### The density of MnNi2Sn (Heusler) as a function of biaxial strain in the (111) plane

The task is to find the biaxial strain in the (111) plane that brings the density of MnNi2Sn (Heusler) to 8.948 g/cm³ within 0.020 g/cm³. To this end, calculations were performed with PBEsol in GPAW 26.7.0. It should be noted that results can be obtained only at -1.6, -0.8, 0, +0.8 and +1.6 %.

The initial run was made at -0.8 % and produced 9.226 g/cm³.

Because stretching a crystal usually lowers its density, a value that is too high indicates which side of the range to pursue. The run at +0.8 % was chosen on that basis and yields 9.036 g/cm³.

A straight line through the last two runs reaches the target at about +1.54 %. The nearest available setting is +1.6 %, which gave 8.936 g/cm³.

The tolerance is met, and the search is accordingly closed.